## Finding a crystal with a given shear modulus among crystals of space group Fmm2 that contain silicon

Which of 13 crystals of space group Fmm2 that contain silicon has a shear modulus of 110.3 GPa, within 6.0 GPa? We calculated the shear modulus one candidate at a time with MACE-MPA-0 in MACE.

For each candidate the mean nearest-neighbour distance is already known from earlier calculations:

| candidate | mean nearest-neighbour distance (Å) |
|---|---|
| Ti3TaZn2Si2 | 2.72 |
| Ti3MoSi2 | 2.56 |
| Mo10Si3Ge3 | 2.53 |
| NbWMoSi6 | 2.61 |
| W5Si7Ge3 | 2.61 |
| Ta10SiGe5 | 2.62 |
| Ta3MoSi2 | 2.58 |
| Si2GePb2C3 | 2.08 |
| V3MoSi2 | 2.45 |
| TaNbWSi6 | 2.64 |
| SiSnS4 | 2.23 |
| Si3Sn | 2.44 |
| WSiGe | 2.62 |

The choice is guided by earlier results for crystals of space group Fmm2 that contain silicon, in which a larger mean nearest-neighbour distance mostly came with a higher shear modulus.

1. We started with TaNbWSi6, which gives 150.7 GPa.
2. Too high, so a smaller mean nearest-neighbour distance was needed next. Ti3MoSi2, with a mean nearest-neighbour distance of 2.56 Å, yields 93.2 GPa.
3. Joining the last two results by a straight line suggests a mean nearest-neighbour distance of roughly 2.58 Å. The closest remaining candidate is Ta3MoSi2, at 2.58 Å, which yields 109.0 GPa.

With this the target of 110.3 GPa is met within the tolerance, and this crystal is the answer.